Among 11 crystals of space group P2/m that contain tin, I search for a volume per atom of 19.5 Å³ within 0.5 Å³, using PBEsol in GPAW for one candidate after another.

Each candidate's mean atomic mass is known beforehand and appears below.

```
candidate	mean atomic mass (u)
Ge2Sn4Se3S3	79
Si3SnO8	28
Cu3AuSn4	108
Co3AuSn4	106
Cd2Sn4Se3S3	86
Au3SnSb	166
Pt3SnTe8	144
Co2NiAuSn4	106
Mg4TiSnO8	28
Ge3SnO8	39
SiGeSn2O8	39
```

For crystals of space group P2/m that contain tin, a higher mean atomic mass has mostly gone with a larger volume per atom in earlier results, and this guided my choice. My first calculation is for Ge3SnO8 and gives 10.1 Å³. The last result falls short, so I turn to Cu3AuSn4, whose mean atomic mass of 108 u is higher. This gives 19.4 Å³. With this result, the search is complete. This is the crystal I was after.